At which pressure does the volume per atom of GeSnTeS (P4/mmm) come to 25.0 Å³, within 0.1 Å³? We answered this with rev-vdW-DF2 calculations in Quantum ESPRESSO 7.5. Only 0, 1, 2 and 3 GPa are available as settings for the runs.

A first calculation at 0 GPa yields 25.9 Å³.
The current result is too high. Because pressure lowers the volume per atom, the search moved to 1 GPa, which gave 25.5 Å³.
The linear estimate is 2.3 GPa. The nearest setting we can use is 2 GPa. It gives 25.0 Å³.
This lies within the tolerance, which ends the search after three runs.